### A wanted minimum direct gap and where to find it among crystals that contain silicon

In this example we search 9 crystals that contain silicon for a minimum direct gap of 0.892 eV, allowing 0.100 eV, and we calculate the minimum direct gap of one candidate at a time with optB86b-vdW in VASP 6.6.1. The crystal structures used here had been relaxed beforehand with LDA. The table below lists the mean atomic mass of every candidate, which is known in advance.

| candidate | structure | mean atomic mass (u) |
|---|---|---|
| Ru4Si3Ge | R3 | 70.1 |
| SiGe2SnO8 | Cmm2 | 35.0 |
| Os4Si3Ge | R3 | 114.7 |
| ZrSi5N8 | I-4 | 24.6 |
| SiO2 | P4_12_12 | 20.0 |
| ZrSiGe2O8 | Cmm2 | 32.7 |
| Si7Ge3 | Cm | 41.4 |
| Si14GeSn | P-42m | 36.5 |
| HfSiGe2O8 | Cmm2 | 40.0 |

Within crystals that contain silicon, earlier results show that a smaller minimum direct gap is mostly found together with a higher mean atomic mass, and we let this guide the choice.

For the first candidate, Ru4Si3Ge, the minimum direct gap comes to 0.299 eV.

As the last result is too low, we pick HfSiGe2O8, whose mean atomic mass of 40.0 u is lower, and find 2.628 eV.

Since the result is too high, Si7Ge3 comes next. Its mean atomic mass of 41.4 u is higher. The calculation gives 0.900 eV.

That falls within the tolerance, so the search ends here with this crystal after three runs.